This entry determines the number of layers at which Ga2TeSe (P6_3mc) attains a minimum direct gap of 1.97 eV, within a tolerance of 0.05 eV. The calculations use HSE06@PBE and were run in GPAW 26.7.0. Before these calculations, the structures were relaxed with a different method, r2SCAN+D3(BJ). Only the settings 1, 2, 3 and 4 layers are accessible to calculation.

A first calculation at 4 layers yields 1.00 eV. The search began at a setting at the edge of the range, where the value proved too low. This leaves settings on a single side, of which 3 layers comes next. Its result is 1.31 eV. The last step went in the right direction but not far enough. The next run, at 2 layers, gives 1.64 eV. Although the change moved toward the target, it fell short, so the search proceeds further, to 1 layer. The result there is 1.99 eV. This result agrees with the target of 1.97 eV within the tolerance, and the search ends after four runs.